For Sr4ZrTi3O12 (Pmmm), we look for the biaxial strain in the (010) plane that brings the density to 5.216 g/cm³, to within 0.007 g/cm³, using PBEsol calculations in VASP 6.6.1. The available settings are limited to -0.5, 0, +0.5 and +1 %.

First up is 0 %, giving 5.201 g/cm³. The current value is too low. It is known that stretching a crystal usually lowers its density, so −0.5 % is the sensible next setting. It gives 5.236 g/cm³. This one has no exact answer. −0.5 % and 0 % sit next to each other and their results enclose 5.216 g/cm³, but both are outside the tolerance. 0 % gives the closest value, 5.201 g/cm³. Drawing a straight line between the two results, the target would be reached at around −0.21 %.